## Which pressure gives the target lattice parameter b in ZnGeB4 (Pmmm)

Runs in VASP with r2SCAN are used to find the pressure at which the lattice parameter b of ZnGeB4 (Pmmm) comes to 3.5484 Å, to within 0.0060 Å. No setting other than 0, 3, 6 and 9 GPa can be run.

The search begins at 0 GPa, which gives 3.5877 Å. 3 GPa is tried next because the value so far is too high and pressure usually shortens the lattice parameters. The result is 3.5524 Å. That meets the target of 3.5484 Å within the tolerance, so no further runs are needed.